# Pressure as a route to a target lattice parameter a in ReSeS (P6_3mc)

Task: find the pressure that gives ReSeS (P6_3mc) a lattice parameter a of 3.107 Å, within 0.002 Å. The answer comes from PBE+D3(BJ) calculations done in VASP 6.6.1. Only 0, 1, 2, 3 and 4 GPa are possible as settings for the runs.

At 4 GPa, the first value is 3.083 Å.

So far the result is too low. It is known that pressure usually shortens the lattice parameters. This points to 2 GPa as the next setting, which gives 3.107 Å. That meets the target within the tolerance, so the search finishes with two runs.